This section seeks the strain along [001] under uniaxial stress that brings the density of CsZn4P3 (P4/mmm) to 4.852 g/cm³ within 0.005 g/cm³, using a series of PBEsol calculations in VASP 6.6.1. The set of settings at which calculations were possible is limited to -1.2, 0, +1.2 and +2.4 %.

Calculated at 0 %, the value is 4.890 g/cm³.

The search has so far produced a value that is too high. As stretching a crystal usually lowers its density, the next run is made at +1.2 %, which returns 4.852 g/cm³.

This value meets the target of 4.852 g/cm³ within the tolerance, so no further runs are required.